**Finding the thickness of a hydrogen-capped film with (10-10) faces at which C (P6_3/mmc) reaches a chosen ionisation energy**

We want to find the thickness of a hydrogen-capped film with (10-10) faces at which C (P6_3/mmc) has an ionisation energy of 3.904 eV, within 0.030 eV. The runs are done with HSEsol, using VASP. The geometry of each crystal comes from an earlier relaxation with PBEsol. It is worth stating the constraint explicitly: the only settings available for runs are 4.3, 6.5, 8.7 and 10.8 Å.

The first calculation is done at 4.3 Å. It gives 4.272 eV. With the first run at one end of the range and its value too high, there is only one direction left to search. 8.7 Å comes next and yields 3.710 eV. Since the results at 4.3 Å and 8.7 Å bracket the target, the next run is at 6.5 Å, in between. We obtain 3.904 eV. With this the target of 3.904 eV is reached within the tolerance, and the search ends after three runs.